Which of 8 crystals that contain tellurium has an effective electron mass of 0.093 mₑ, within 0.008 mₑ? To answer this, candidates are calculated one after another using rev-vdW-DF2 in VASP.

The candidates and their band gap, as obtained in earlier calculations, are tabulated below.

| candidate | structure | band gap (eV) |
|---|---|---|
| WMo3Te6Se2 | P-6m2 | 0.42 |
| Sb4Te3S3 | Cm | 0.53 |
| GeSnBi4Te8 | C2/m | 0.40 |
| Mg2In2Te2Se3 | P-3m1 | 1.08 |
| AlInTeSe | P3m1 | 0.34 |
| Cd2TeS | P-4m2 | 0.36 |
| Ge4Te2SeS | Cm | 0.41 |
| PbTe | Cmcm | 0.61 |

For crystals that contain tellurium, previous results indicate that the effective electron mass is mostly larger where the band gap is larger, and the search makes use of this.

First to be calculated is Sb4Te3S3, with an effective electron mass of 0.278 mₑ. The result lies above the target. The next choice, Cd2TeS, has a smaller band gap of 0.36 eV and gives 0.053 mₑ. Drawing a straight line through the two latest results gives a band gap of about 0.39 eV. GeSnBi4Te8, with 0.40 eV, is the nearest of those remaining and gives 0.116 mₑ. No crystal meeting the requirement was identified. The results gathered so far, together with the selection rule, indicate a band gap in the range 0.36 eV to 0.40 eV. There is no untried candidate in that range. Of the crystals examined, GeSnBi4Te8 came nearest, at 0.116 mₑ.